# In search of the right pressure: the band gap of H4C8N (P-1)

At which pressure does the band gap of H4C8N (P-1) come to 1.987 eV, within 0.020 eV? I tried to answer this with HSE06+D3(BJ) calculations in VASP. I could only run the calculations at 0, 1, 2 and 3 GPa, so the answer has to come from those settings.

I began with 0 GPa, which gives 2.122 eV. At the edge of the available range, the first setting gives a value above the target. The search is thus restricted to one side. Setting 2 GPa is tried next and yields 1.896 eV. Fitting a straight line to the last two runs points to about 1.2 GPa. The nearest setting, 1 GPa, gives 1.998 eV. This is within the tolerance, so the search is over.